**Electronic permittivity across crystals that contain tin: search for a target value**

Which of 9 crystals that contain tin has an electronic permittivity of 4.74, within 0.20? We calculate the electronic permittivity for one candidate at a time with LDA in the unnamed code.

Earlier calculations provide the following values of the band gap for the candidates.

```
candidate         structure  band gap (eV)
CaSnF6                Fm-3m           5.75
SnS2                  I-42d           1.42
BaSnO3     cubic perovskite           1.14
HfSnO4                 Cmmm           2.43
SnO2                 P3_121           1.52
HfSnO4                F-43m           3.81
SiSn3C4               P-43m           1.71
SnSiO4                 Cmmm           2.41
Si3SnC4               P-43m           1.75
```

Earlier results for crystals that contain tin show that those with a larger band gap mostly have a lower electronic permittivity. This guides the choice of the next candidate.

1. We start with SnO2, which gives 4.32.
2. The result lies below the target. We move to a smaller band gap and take BaSnO3 (1.14 eV), which yields 4.78.

That identifies the crystal in question, which ends the search after two runs.